The aim is to find, among 10 films that contain nitrogen, one with an ionisation energy of 6.77 eV, within 0.06 eV. Candidates are calculated one after the other with PBE0@PBE in GPAW. The structures used here come from a prior relaxation with PBE. From earlier calculations, the band gap is known for each candidate. The values are:

```
candidate	crystal structure	film	band gap (eV)
GaIn2N3(100)	Cmc2_1	15.6 Å	1.8
Al8SbAs4P2N(11-20)	–	8 Å, N at the surface	2.6
SrMg2N2(11-20)	P-3m1	3.6 Å	2.1
Ge15As2N18(0001)	–	8 Å, As at the surface	2.8
HfAlN2F(11-20)	P-6m2	10.0 Å	2.3
GaN(110)	zinc blende	9.7 Å	3.3
Al4InN5(10-10)	–	14 Å, In at the surface	2.4
AlB2N3(100)	I-4m2	6.8 Å	3.6
Si2N2O(010)	Cmc2_1	8.3 Å	5.2
GaAlN2(11-20)	P3m1	4.8 Å	3.5
```

Among films that contain nitrogen, a larger band gap has mostly gone with a higher ionisation energy in earlier results. The search uses this as a guide. Run 1: AlB2N3(100), with an ionisation energy of 6.85 eV. Too high. A crystal with a smaller band gap is chosen, GaN(110) (3.3 eV), and gives 7.02 eV. Contrary to the rule of thumb, GaN(110) lies further from the target. Factors other than the band gap play a part. The search goes on. Since the value is above the target, the search moves to a smaller band gap. Ge15As2N18(0001), at 2.8 eV, yields 6.74 eV. This crystal is the one sought, and the search stops after three runs.